Finding the biaxial strain in the (001) plane that gives GaAlP2 (Pmn2_1) a chosen strain normal to the plane

We want to know at which biaxial strain in the (001) plane the strain normal to the plane of GaAlP2 (Pmn2_1) comes to −1.524 %, allowing a deviation of 0.300 %. Calculations with PBE in GPAW 26.7.0 give the answer. You may choose only among -3, -1.5, +1.5 and +3 %, since no other settings can be run.

At −1.5 %, the first run gives a value of 1.389 %. To correct a value that is too high, we use the fact that a crystal that is stretched in a plane usually gets thinner across it. This leads to +1.5 %, and the run gives −1.421 %. With this result close enough to −1.524 %, the search ends after two runs.